# Which pressure gives Ru (hcp) the wanted mean nearest-neighbour distance

This search looks for the pressure that gives Ru (hcp) a mean nearest-neighbour distance of 2.6524 Å, within 0.0020 Å. Each run is a calculation with GFN1-xTB in tblite. Runs were possible at a fixed set of values, namely 0, 2.5, 5 and 10 GPa.

A first run at 0 GPa returns 2.6869 Å.

So far the value is too high. Physics tells us that pressure usually brings the atoms closer together. That points the search toward 2.5 GPa. The run there gives 2.6770 Å.

A linear estimate from the last two runs puts the target near 8.7 GPa. We run at 10 GPa, the nearest setting. The result is 2.6517 Å.

This result is close enough to the target of 2.6524 Å. The search is over after three runs.